## Selecting a crystal by density from among crystals that contain selenium

Among 12 crystals that contain selenium, we look for one whose density lies within 0.06 g/cm³ of 5.16 g/cm³. The calculations use VASP at the PBE level, one candidate at a time.

Below, the candidates are listed together with their mean atomic mass, which is known beforehand.

| candidate | mean atomic mass (u) |
|---|---|
| CdCuSeS (Pmm2) | 71.7 |
| ZnCd2HgSe2S2 (P3m1) | 89.1 |
| RbCd2AsSe (I-4m2) | 92.8 |
| KNbSe2 (P6_3/mmc) | 72.5 |
| Be2CdHgSe4 (P3m1) | 80.9 |
| Mg4TeSeS2 (R3m) | 46.0 |
| Na2ReSe4 (P-62m) | 78.3 |
| Cd6TeSe2S3 (P3m1) | 88.0 |
| In2Sb2Te5Se (Cm) | 119.0 |
| CdHg4Se4S (Imm2) | 126.3 |
| Zn4SeS3 (R3m) | 54.6 |
| ZnCdTeSe (Pm) | 96.1 |

Among crystals that contain selenium, a higher mean atomic mass has mostly gone with a higher density in earlier results. The search uses this to decide which candidate to try.

The search starts with ZnCdTeSe. Its density comes out at 5.40 g/cm³. As the value exceeds the target, a crystal with a lower mean atomic mass is chosen next. This is ZnCd2HgSe2S2, at 89.1 u, and the result is 5.57 g/cm³. Unexpectedly, ZnCd2HgSe2S2 moves the result away from the target, indicating that more than the mean atomic mass is at work. Further candidates are therefore calculated. Since the value is too high, Be2CdHgSe4 is tried next because of its lower mean atomic mass of 80.9 u. Its result is 5.76 g/cm³. Against the rule of thumb, Be2CdHgSe4 takes the value further from the target. Clearly the mean atomic mass is not all that matters, and the search goes on. Since the value is too high, CdCuSeS is tried next because of its lower mean atomic mass of 71.7 u. Its result is 5.11 g/cm³. At 5.11 g/cm³, the value for CdCuSeS is within tolerance, completing the search after four runs.